At what biaxial strain in the (11-20) plane does the band gap of Hf3Sn3N8 (R-3m) come to 0.687 eV, within a tolerance of 0.010 eV? This is settled by calculations at the r2SCAN+rVV10 level in VASP. Before these calculations, the structures were relaxed using PBEsol. Calculations are, however, available only at -2, -1, 0, +1 and +2 %, so the answer must be drawn from these settings alone.

At 0 %, the calculation yields 0.636 eV. As the value is below the target and the direction is not yet known, a second point is taken at -2 %, giving 0.721 eV.

Drawing a straight line through the two most recent results, one expects the target at roughly -1.2 %. At -1 %, the nearest available setting, the value is 0.686 eV. As this is within the tolerance of the target, the search is complete, having required three runs in all.